We search among 11 crystals that contain zirconium for a crystal with a formation energy of -0.84 eV/atom, within 0.05 eV/atom. We calculate the formation energy for one candidate at a time with WC in Quantum ESPRESSO 7.5. The following table collects the mean nearest-neighbour distance of each candidate as obtained in earlier calculations.

| candidate | mean nearest-neighbour distance (Å) |
|---|---|
| ZrNbN2 (P4/mmm) | 2.237 |
| ZrRu2Sn (Heusler) | 2.774 |
| ZrNbN2 (P3m1) | 2.036 |
| ZrTaC2 (P4/mmm) | 2.273 |
| ZrTiSi (P4/nmm) | 2.693 |
| Zr4CN3 (P4/mmm) | 2.285 |
| ZrTiN2 (P-6m2) | 2.179 |
| ZrCo2Sn (Heusler) | 2.689 |
| ZrNbN2 (I4_1/amd) | 2.224 |
| ZrRuSi2 (P4/mmm) | 2.747 |
| ZrWSi (P3m1) | 2.547 |

The choice follows a trend from earlier results: among crystals that contain zirconium, a larger mean nearest-neighbour distance mostly comes with a higher formation energy.

1. For Zr4CN3, the first candidate, the calculation gives -1.72 eV/atom.
2. The result lies below the target, which points to ZrTiSi with its larger mean nearest-neighbour distance of 2.693 Å. It yields -0.82 eV/atom.

This crystal fulfils the criterion, which concludes the search.